The search covers 10 crystals that contain selenium, looking for an effective hole mass of 0.87 mₑ within 0.05 mₑ. I calculated the effective hole mass for one candidate at a time, with LDA in SIESTA 5.4.2. The table below lists the minimum direct gap for each candidate, as known from earlier calculations.

```json
[
  {"candidate": "In2SeS (P-3m1)", "minimum direct gap (eV)": 0.46},
  {"candidate": "MgPb5Se2S4 (Amm2)", "minimum direct gap (eV)": 0.79},
  {"candidate": "WMoSe2S2 (P3m1)", "minimum direct gap (eV)": 1.53},
  {"candidate": "AlGaSe3 (Cm)", "minimum direct gap (eV)": 0.92},
  {"candidate": "HfAg4Se2S2 (P-42_1m)", "minimum direct gap (eV)": 1.52},
  {"candidate": "CdPbSe2 (R3m)", "minimum direct gap (eV)": 1.58},
  {"candidate": "CdPbSeS (P3m1)", "minimum direct gap (eV)": 1.58},
  {"candidate": "W3MoTe2Se6 (P3m1)", "minimum direct gap (eV)": 1.19},
  {"candidate": "Li7TaSe6 (R3)", "minimum direct gap (eV)": 0.75},
  {"candidate": "Mg7PbTe2Se6 (Amm2)", "minimum direct gap (eV)": 2.06}
]
```

A helpful pattern from earlier work on crystals that contain selenium is that those with a larger minimum direct gap mostly have a larger effective hole mass. We can use that to decide which candidate to try.

The first candidate is HfAg4Se2S2, and its effective hole mass comes out at 1.58 mₑ. The result is above the target. I therefore moved to a crystal with a smaller minimum direct gap, namely MgPb5Se2S4 (0.79 eV), which gives 0.24 mₑ. Drawing a straight line through the last two points, the target should lie near a minimum direct gap of 1.13 eV. The closest remaining candidate is W3MoTe2Se6 at 1.19 eV, which gives 0.87 mₑ. This is close enough to the target of 0.87 mₑ, so the search ends here, after three runs.